The task is to find, among 14 point defects in crystals that contain sulfur, a crystal whose change in volume per atom is -2.377 %, allowing a deviation of 0.100 %. We calculate the candidates one after another with PBE+D3(BJ) in VASP.

We start from earlier calculations, which provide the distance to the site's neighbours of each candidate. The following table summarizes them.

```
candidate   crystal structure                                              defect  mean distance to neighbours (Å)
TaWS4                   P-6m2                          Br-doped, cell of 24 atoms                           2.6556
ZrPdWS6                    Cm                          Cl-doped, cell of 27 atoms                           2.5598
TaNbSe3S                 P3m1                          Cl-doped, cell of 36 atoms                           2.5404
ReMo3S8                  Pmm2                                            6.25% Cl                           2.5027
ZrSn2Se2S4               P3m1                          Hf-doped, cell of 36 atoms                           2.6065
TiSn2Se2S4                 Cm                                              25% Cl                           2.6772
Ga4Te2SeS                P3m1                          Si-doped, cell of 32 atoms                           2.5430
TiNbMo2S8                P3m1                          Sb-doped, cell of 36 atoms                           2.6099
HfS2                CdI2 type                                              25% Cl                           2.6181
VWTe2S2                  P3m1                                              25% Br                           2.7053
GeSn4Se5S5               P3m1                                              20% Cl                           2.8362
ZrSnS4                  P-3m1                                              25% Nb                           2.5220
GaIn3Se3S                P3m1  16.7% Sb, −1.5% biaxial strain in the (0001) plane                           2.7536
WS2                       R3m                                               25% V                           2.3536
```

For point defects in crystals that contain sulfur, earlier results suggest a simple rule: where the distance to the site's neighbours is larger, the change in volume per atom is mostly larger as well. We let this rule guide the search. The first candidate is Si-doped Ga4Te2SeS, with a calculated change in volume per atom of -0.405 %. Because this is too high, the next run is for WS2 with 25% V, a crystal with a smaller distance to the site's neighbours (2.3536 Å). It yields -2.405 %. Its value matches the target of -2.377 % within the tolerance, so this crystal is the one we sought.